The Debye temperature of Fe (fcc) is to reach 455.8 K, within 10.0 K, by a suitable choice of share of Fe replaced by Mn. Calculations with PET-OMAD-S in UPET 0.3.1 find it. The search is restricted to 0, 25, 50, 75 and 100 %, since no other settings can be run.

Start at 50 %: the result is 631.2 K.

The value is above the target, but one point gives no direction. A second run at 100 % gives 462.8 K. The result meets the target 455.8 K within the tolerance, so no further run is needed.